The question is which of 9 crystals of space group I-4m2 has an effective electron mass of 0.19 mₑ, within 0.01 mₑ. The effective electron mass is calculated with PBEsol in GPAW, one candidate after the other. For each candidate, the minimum direct gap is known from earlier calculations. The table shows these values.

| candidate | minimum direct gap (eV) |
|---|---|
| MgZn2S3 | 2.38 |
| KLiHgTe2 | 0.58 |
| Al2InAs2P | 1.18 |
| KLiZnTe2 | 1.59 |
| Mg3ZnCd4Te8 | 1.19 |
| MgZn2Se3 | 1.59 |
| Al2InP2N | 0.33 |
| Al2BP3 | 0.89 |
| KLiCdTe2 | 1.35 |

For crystals of space group I-4m2, earlier results link the two properties. Those with a larger minimum direct gap mostly have a larger effective electron mass. The next candidate is chosen on this basis.

First we calculate KLiHgTe2. The effective electron mass is 0.09 mₑ.

The result is below the target. Next is KLiCdTe2, whose minimum direct gap is larger, at 1.35 eV. It gives 0.15 mₑ.

Too low. We pick a candidate with a larger minimum direct gap, KLiZnTe2 (1.59 eV). The result is 0.17 mₑ.

This falls short. The next candidate, MgZn2S3, has a larger minimum direct gap of 2.38 eV. Its result is 0.19 mₑ.

This is the crystal the search looked for.